A search over the biaxial strain in the (0001) plane for a chosen volume per atom of PdPt3Se8 (R-3)

The question here is which biaxial strain in the (0001) plane brings the volume per atom of PdPt3Se8 (R-3) to 20.100 Å³ within 0.010 Å³, and we address it with GFN1-xTB in tblite. Runs were possible at 0, +0.8, +1.6 and +2.4 % and at no other settings, which limits the question to these points.

Starting at 0 %, the calculation returns 19.828 Å³. The value so far was too low. Because stretching a crystal usually gives it more volume, the next run used +1.6 %, which gave 20.014 Å³. The straight line through the two latest points crosses the target at about +2.34 %, and the nearest available setting, +2.4 %, yields 20.099 Å³. That is close enough to the target of 20.100 Å³, and the search is complete after three runs.